We looked for the pressure that brings the mean nearest-neighbour distance of Al2Ga2SbAs3 (Fmm2) to 2.4473 Å (tolerance 0.0020 Å), calculating with PBEsol in VASP 6.6.1. We can carry out calculations at 0, 1, 2, 3 and 4 GPa, and at no other settings.

A first calculation at 0 GPa yields 2.4803 Å.

The current value is too high. As pressure usually brings the atoms closer together, 1 GPa is the sensible next step, and it gives 2.4682 Å.

Drawing a straight line through the last two results suggests about 2.7 GPa. The nearest setting we can use is 3 GPa, giving 2.4460 Å.

Close enough to 2.4473 Å, so the search is complete.